The question here is which of 8 crystals of three elements has a volume per atom of 25.810 Å³, to within 0.800 Å³. I calculated the volume per atom of the candidates one after another with SCAN, using VASP.

The following table lists the mean atomic mass, already known for every candidate.

<table>
<tr><th>candidate</th><th>structure</th><th>mean atomic mass (u)</th></tr>
<tr><td>LiNbO3</td><td>R-3</td><td>30</td></tr>
<tr><td>CaTiO3</td><td>cubic perovskite</td><td>27</td></tr>
<tr><td>LuIr2Si2</td><td>I4/mmm</td><td>123</td></tr>
<tr><td>Cd4Te3S</td><td>P-43m</td><td>108</td></tr>
<tr><td>In4Sb3As</td><td>Amm2</td><td>112</td></tr>
<tr><td>NbVO4</td><td>P-4m2</td><td>35</td></tr>
<tr><td>BaRuO3</td><td>cubic perovskite</td><td>57</td></tr>
<tr><td>SiGeSn</td><td>Pmm2</td><td>73</td></tr>
</table>

Earlier results for crystals of three elements show that those with a higher mean atomic mass mostly have a larger volume per atom. I used this trend to guide the choice of candidates.

My first calculation was for Cd4Te3S, giving 32.273 Å³.

That is too high. Moving to a lower mean atomic mass, I calculated SiGeSn, whose mean atomic mass is 73 u, and found 25.507 Å³.

This crystal is therefore the one I was looking for.